Our task is to find, among 15 crystals of space group C2/m, a crystal whose band gap equals 3.712 eV within 0.300 eV. Calculations with HSE06 in VASP are carried out for one candidate at a time. Before these calculations, the structures were relaxed with a different method, PBE+D3(BJ). The table below gives the mean atomic mass of every candidate, which is known beforehand.

| candidate | mean atomic mass (u) |
|---|---|
| MgHgS10 | 45.5 |
| Mg2BrCl3 | 39.1 |
| WSeS | 98.3 |
| WTeS | 114.5 |
| AlCl3 | 33.3 |
| BiI | 167.9 |
| MgCdCl4 | 46.4 |
| PtSn3S8 | 67.3 |
| LiBiCl4 | 59.6 |
| MgCdH4O4 | 20.5 |
| Sb2As2Te3S3 | 87.2 |
| VPt2Se6 | 101.7 |
| CuCl2 | 44.8 |
| Bi4Te4SeS | 145.7 |
| Se | 79.0 |

Since earlier results for crystals of space group C2/m show that a higher mean atomic mass mostly accompanies a smaller band gap, we let the mean atomic mass guide the choice.

1. We begin with PtSn3S8, for which the calculation gives 1.675 eV.
2. As the result is too low, we proceed to AlCl3, whose mean atomic mass of 33.3 u is lower. The calculation gives 6.575 eV.
3. The last two results suggest, on a straight line, a mean atomic mass of about 53.2 u. We therefore calculate LiBiCl4, whose mean atomic mass of 59.6 u is the closest remaining, and obtain 3.721 eV.

The value is within the tolerance of the target, and this crystal is the one sought.